**Finding the share of O replaced by F that gives NaCuO2 (C2/m) a chosen distance to the site's neighbours**

Here the task is to find the share of O replaced by F that brings the distance to the site's neighbours of NaCuO2 (C2/m) to 2.033 Å, with a tolerance of 0.006 Å. The runs are done with MACE-MPA-0 in MACE 0.3.16. My calculations are limited to the following settings: 0, 8.33, 16.67 and 25 %.

My first calculation is at 0 %. It gives 1.854 Å.

My first run used a setting at one end of the range, and the value came out too low. That leaves settings on one side only, so I try 8.33 % next, which gives 2.032 Å.

That meets the target 2.033 Å within the tolerance, and I stop.